This search goes through 14 crystals that contain germanium for a minimum direct gap of 3.1 eV, within 0.1 eV. revPBE calculations in GPAW treat one candidate at a time. All geometries come from an earlier relaxation with PBEsol. Known mean atomic mass of the candidates:

| candidate | structure | mean atomic mass (u) |
|---|---|---|
| Cd2GeSnO6 | R3 | 51 |
| In2SiGeO7 | Cm | 40 |
| Zn2GeSnO6 | R3 | 42 |
| Al2SiGeO7 | Cm | 24 |
| CdGeH2O4 | Pm | 31 |
| GeSnCO | R3m | 55 |
| Si6Ge5Sn | P3m1 | 54 |
| SiGe3O8 | P2/m | 31 |
| Ge3N4 | I-43d | 39 |
| SiGeO4 | P2_1/c | 27 |
| GeO2 | P3_121 | 35 |
| La2MgGeO6 | P4/mmm | 47 |
| GeSiC2 | P3m1 | 31 |
| Ge3N4 | P6_3/m | 39 |

Earlier results for crystals that contain germanium show that those with a higher mean atomic mass mostly have a smaller minimum direct gap. This guides the choice of candidate.

The first candidate is GeSnCO, with a minimum direct gap of 1.6 eV.

Below the target. Zn2GeSnO6 has a lower mean atomic mass, 42 u, and gives 1.4 eV.

Zn2GeSnO6 goes against the rule of thumb: its result lies further from the target. The mean atomic mass alone does not decide. The search goes on. Since the value is too low, Al2SiGeO7 is tried next for its lower mean atomic mass of 24 u. It gives 3.8 eV.

Since the value is too high, CdGeH2O4 is tried next for its higher mean atomic mass of 31 u. It gives 1.5 eV.

By a straight line through the two latest results, the target lies near a mean atomic mass of 26 u. SiGeO4, at 27 u, is nearest and gives 3.1 eV.

That matches 3.1 eV within the tolerance. The search stops after five runs.